# Searching chlorine-doped crystals for a chosen substitution energy

The aim is to find, among 11 chlorine-doped crystals, a crystal with a substitution energy of 2.704 eV, allowing 0.200 eV. Calculations with SevenNet-0 in SevenNet 0.13.0 are done for one candidate after another.

Earlier calculations provide the distance to the site's neighbours for all of the candidates, summarised in the table that follows.

<table>
<tr><th>candidate</th><th>crystal structure</th><th>defect</th><th>mean distance to neighbours (Å)</th></tr>
<tr><td>PtS</td><td>P4_2/mmc</td><td>Cl-doped, −0.75% biaxial strain in the (001) plane, cell of 32 atoms</td><td>2.5408</td></tr>
<tr><td>Zr5S8</td><td>R-3m</td><td>Cl-doped, cell of 52 atoms</td><td>2.7407</td></tr>
<tr><td>HgS</td><td>zinc blende</td><td>Cl-doped, cell of 32 atoms</td><td>2.9472</td></tr>
<tr><td>Ba2ZrSnO6</td><td>P4/mmm</td><td>Cl-doped, cell of 40 atoms</td><td>2.4814</td></tr>
<tr><td>Ba2ScTaO6</td><td>Amm2</td><td>Cl-doped, cell of 30 atoms</td><td>2.5022</td></tr>
<tr><td>MgZnO2</td><td>C2/m</td><td>Cl-doped, cell of 32 atoms</td><td>2.4003</td></tr>
<tr><td>Zr3O</td><td>P6_322</td><td>Cl-doped, cell of 24 atoms</td><td>2.4606</td></tr>
<tr><td>CdS</td><td>P6_3mc</td><td>Cl-doped, cell of 48 atoms</td><td>2.8091</td></tr>
<tr><td>ZnS</td><td>zinc blende</td><td>Cl-doped, cell of 32 atoms</td><td>2.5450</td></tr>
<tr><td>ZnBe3O4</td><td>Amm2</td><td>Cl-doped, cell of 32 atoms</td><td>2.0837</td></tr>
<tr><td>Zn5Se2S3</td><td>R3m</td><td>Cl-doped, cell of 30 atoms</td><td>2.6000</td></tr>
</table>

The choice of candidates is guided by earlier results for chlorine-doped crystals, in which a larger distance to the site's neighbours usually came with a lower substitution energy.

We begin with Cl-doped PtS, for which the calculation gives 0.929 eV. That falls short of the target, which points to a smaller distance to the site's neighbours. The next candidate is Cl-doped MgZnO2 (2.4003 Å), and it yields 4.053 eV. Fitting a straight line to the last two results places the target at a distance to the site's neighbours of about 2.4610 Å. Among those left, Cl-doped Zr3O with 2.4606 Å comes closest, and the calculation returns 4.248 eV. Contrary to the expected tendency, Cl-doped Zr3O lies further from the target. The distance to the site's neighbours alone does not decide the outcome, and we continue. Since the value is too high, we move to a crystal with a larger distance to the site's neighbours, namely Cl-doped Ba2ScTaO6 at 2.5022 Å. Its result is 2.609 eV. With Cl-doped Ba2ScTaO6 at 2.609 eV, the target is met.